We look for the share of Ti replaced by Hf that gives TiTe (WC type) a density of 7.17 g/cm³, within 0.20 g/cm³, using PBEsol calculations in the unnamed plane-wave code. Runs can only be set up at the following settings: 0, 33.3, 50, 83.3 and 100 %.

The first run, at 50 %, gives 9.21 g/cm³. With the result above the target and only one run done, the direction is unclear. A run at 100 % gives 11.21 g/cm³. That moved away from the target. Turning to the other side, a run at 33.3 % gives 8.54 g/cm³. Further along the same way, at 0 %, the result is 7.14 g/cm³. At 0 %, with 7.14 g/cm³, the target of 7.17 g/cm³ is met. The search took four runs.